## Screening crystals that contain sulfur for a given mean nearest-neighbour distance

I went looking among 14 crystals that contain sulfur for one with a mean nearest-neighbour distance of 2.23 Å (tolerance 0.05 Å), running VASP 6.6.1 with r2SCAN on one candidate after another.

I already had the mean atomic mass for all of them:

| candidate | mean atomic mass (u) |
|---|---|
| SiGeS4O12 (P-1) | 23 |
| LuYS3 (R32) | 72 |
| Cd4TeS3 (Pm-3m) | 84 |
| GaSbTeS2 (Imm2) | 77 |
| Na2S (Pnma) | 26 |
| HgSnTeS (Pmm2) | 120 |
| Na4Ag4Te2SeS (I4mm) | 74 |
| MnCu2SiS4 (Pmn2_1) | 42 |
| BaTiSO2 (P4/mmm) | 50 |
| TaS4 (P4/mcc) | 62 |
| Pb4SeS3 (Pmmm) | 125 |
| MgCdS2O8 (Amm2) | 27 |
| Mg5TeSeS3 (Cm) | 42 |
| HfSnS4 (I-4) | 71 |

I chose with one rule in mind: for crystals that contain sulfur, earlier results show the mean atomic mass and the mean nearest-neighbour distance mostly rise together, so a higher mean atomic mass points to a larger mean nearest-neighbour distance.

I began with BaTiSO2 and found a mean nearest-neighbour distance of 2.29 Å.

That was too high. I tried MnCu2SiS4 next, with a mean atomic mass of 42 u, which is lower, and found 2.21 Å.

That makes this the crystal I was after, matching 2.23 Å closely enough.